This search looks for the share of Ge replaced by Sn at which GeS2 (P4_2/nmc) has a mean nearest-neighbour distance of 2.3983 Å, within 0.0100 Å. Each run uses PBE+D3(BJ) in GPAW 26.7.0. Runs are available only at 0, 25, 50, 75 and 100 %.

The first run, at 0 %, gives 2.2538 Å.

The starting setting was the most extreme one available. Its value fell short of the target. Settings on the far side do not exist, so the search moved the other way. With 25 %, the value is 2.2684 Å.

The value moved toward the target but fell short. So the next run goes further, to 50 %. It gives 2.2798 Å.

The last step went the right way but not far enough. The next run is at 100 %. It gives 2.4267 Å.

The target lies between the results at 50 % and 100 %. The next run is at 75 %, between them. It gives 2.3531 Å.

The search ends without a match. The target of 2.3983 Å falls between the results for 75 % and 100 %. These are adjacent settings. Neither is within the tolerance. 100 % comes closest, at 2.4267 Å. Interpolating linearly gives about 90 %.